### Which biaxial strain in the (0001) plane gives TaPtSe2S2 (P-3m1) the in-plane stress we want

Goal: find the biaxial strain in the (0001) plane at which the in-plane stress of TaPtSe2S2 (P-3m1) is -0.97 GPa, give or take 0.20 GPa. The calculations are done with PBE+D3(BJ) in VASP. Only a fixed set of settings is available for runs, namely -1, -0.5, +0.5 and +1 %.

Our first run is at +1 %, with a result of 1.85 GPa. So far the result is too high. The physics helps here: more stretching needs more tensile stress. Following that, we go to +0.5 %, which gives 0.93 GPa. From a straight line through the last two points, the target should be at roughly -0.53 %. At -0.5 %, the nearest setting, we get -0.98 GPa. That lands within the tolerance, so we are done after three runs.